For CuCl2 (C2/m), the mean nearest-neighbour distance depends on the biaxial strain in the (001) plane. Runs with PBE+D3(BJ) in VASP are used to find where it equals 2.2727 Å, within 0.0005 Å. The available runs are limited to -2.25, -1.5, -0.75 and 0 %.

Starting at 0 %, we obtain 2.2837 Å. At this stage the value is too high. Because stretching a crystal usually moves its atoms apart, the search moves to -1.5 %. The result is 2.2761 Å. The last two runs define a straight line. It meets the target at roughly -2.17 %, so the next run is at -2.25 %. The value is 2.2728 Å. This value is close enough to the target of 2.2727 Å. No further run is needed.